**Density of CoSi (P2_13) as a function of biaxial strain in the (001) plane**

The aim of this series of runs is to find the biaxial strain in the (001) plane at which the density of CoSi (P2_13) reaches 6.61 g/cm³, within 0.02 g/cm³. Each run is a PET-MAD-S 1.6 calculation in UPET. Because runs are possible only at -1.5, 0, +1.5 and +3 %, any setting outside this list lies beyond what the data set can address.

At 0 %, the starting point, the calculation yields 6.89 g/cm³. The result up to here was too high. Given that stretching a crystal usually lowers its density, the appropriate next setting was +1.5 %, and it gave 6.75 g/cm³. A linear estimate from the last two runs places the target near +3.0 %, so the next run is made at the nearest available setting, +3 %. It yields 6.62 g/cm³. With this the search was complete, since the result is within the tolerance.